### The in-plane stress of GaInCu2O4 (P-3m1) as a function of biaxial strain in the (0001) plane: locating a target value

The aim here is to find the biaxial strain in the (0001) plane at which the in-plane stress of GaInCu2O4 (P-3m1) comes to -4.9 GPa, within 0.5 GPa. Each step is a PBE calculation run in VASP. Calculations are available only at -2.4, -1.2, +1.2 and +2.4 %, so the answer has to be one of these settings.

Starting at -1.2 %, we find -2.4 GPa. -2.4 % is the next choice: the value is too high, and more stretching needs more tensile stress. It yields -5.1 GPa. This is within the tolerance, so the search ends here.